Target for HfC (rock salt): a density of 8.0 g/cm³, within 0.3 g/cm³. I change the share of Hf replaced by Nb and calculate each setting with PBEsol in VASP. Runs are possible at 0, 33.3, 66.7 and 100 % and at no other setting.

I started at 33.3 % and got 11.4 g/cm³.
Above target. One run is not enough to choose a direction, so next is 66.7 %, giving 9.8 g/cm³.
Still short of the target after a step the right way. I tried 100 %, further on: 7.9 g/cm³.
Done. 100 % gives 7.9 g/cm³, close enough to 8.0 g/cm³.